At which biaxial strain in the (010) plane does the volume per atom of AgBi2 (Cmcm) reach 29.13 Å³, within 0.04 Å³? Calculations with PET-OMat-S in UPET 0.3.1 answer this. No settings other than -2.4, -1.2, 0, +1.2 and +2.4 % are available for runs.

At 0 % the result is 29.48 Å³. The current value is too high. It is known that stretching a crystal usually gives it more volume. The next setting is therefore -2.4 %, giving 29.11 Å³. That meets the target: -2.4 %, with 29.11 Å³. Interpolation between the runs puts exactly 29.13 Å³ at about -2.27 %.